Among 14 crystals of space group R3m, one with a bulk modulus of 74 GPa, within 2 GPa, is sought. The bulk modulus is obtained with r2SCAN in GPAW, one candidate per run.

Earlier calculations give the mean nearest-neighbour distance for every candidate, as shown in the following table.

| candidate | mean nearest-neighbour distance (Å) |
|---|---|
| Li3NbTe3Se | 2.55 |
| ZnAlSbSe | 2.51 |
| GaAlAs2 | 2.46 |
| ZnAlAsS | 2.36 |
| Cd2TeSe | 2.70 |
| ZnCdSe2 | 2.50 |
| Cd2SeS | 2.57 |
| Hg2TeSe | 2.72 |
| NbCu3Te3Se | 2.51 |
| NbAg3Te3Se | 2.62 |
| GaAlSb2 | 2.66 |
| ZnAlPSe | 2.37 |
| Hg2SeS | 2.60 |
| NbAu3Te3Se | 2.62 |

The candidates are crystals of space group R3m. For such crystals of space group R3m, earlier results link a larger mean nearest-neighbour distance with a lower bulk modulus in most cases. The choice relies on this link. Li3NbTe3Se is calculated first and gives 9 GPa. Since the value is below the target, a crystal with a smaller mean nearest-neighbour distance is chosen next. This is ZnAlAsS (2.36 Å), which gives 75 GPa. This is within the tolerance. The search ends after two runs with this crystal.